This search covers 11 crystals of space group F-43m, and the aim is a band gap of 4.014 eV within 0.200 eV. Candidates are calculated one by one with PW91 in SIESTA 5.4.2. Before these calculations, all structures were relaxed with PBE.

Already known for all candidates, the mean atomic mass is listed below.

| candidate | mean atomic mass (u) |
|---|---|
| BaSrHfNbO6 | 59.23 |
| MnInNiSn | 86.79 |
| MnGaNiSn | 75.52 |
| BaSrZrHfO6 | 59.07 |
| MnAlNiSn | 64.83 |
| ZrSiO4 | 30.55 |
| BaCaLaAsO6 | 48.72 |
| LiInCdNi | 73.22 |
| SnSiO4 | 35.13 |
| BaCaLuAsO6 | 52.33 |
| BaSrMgReO6 | 53.15 |

Among crystals of space group F-43m, a higher mean atomic mass has mostly gone with a smaller band gap in earlier results. The choice of candidates follows this trend. The first candidate is MnAlNiSn, with a band gap of 0.000 eV. Since the result is below the target, the next candidate has a lower mean atomic mass. The choice is ZrSiO4 (30.55 u), which gives 5.168 eV. The last two results, joined by a straight line, point to a mean atomic mass near 38.20 u. Next is SnSiO4, whose mean atomic mass of 35.13 u is closest, and it gives 2.654 eV. No remaining candidate has a mean atomic mass between 30.55 u and 35.13 u, which is where the results so far and the guiding rule put the wanted crystal. The search therefore ends without finding it. The nearest value was 5.168 eV, obtained for ZrSiO4.